Question: which pressure brings the maximum zone-centre phonon frequency without LO shift of GaN (wurtzite) to 744 cm⁻¹, within 3 cm⁻¹? Method: PBEsol in VASP 6.6.1. No setting other than 0, 4, 8 and 16 GPa is open for a run.

The search starts at 0 GPa. The result there is 677 cm⁻¹.

The first run sat at the edge of the available settings. It came out too low. Settings on only one side are left to try. The run with 8 GPa gives 713 cm⁻¹.

A straight line through the last two runs reaches the target at about 14.9 GPa. The nearest available setting is 16 GPa. It gives 745 cm⁻¹.

The result meets the target within the tolerance. No further runs are needed.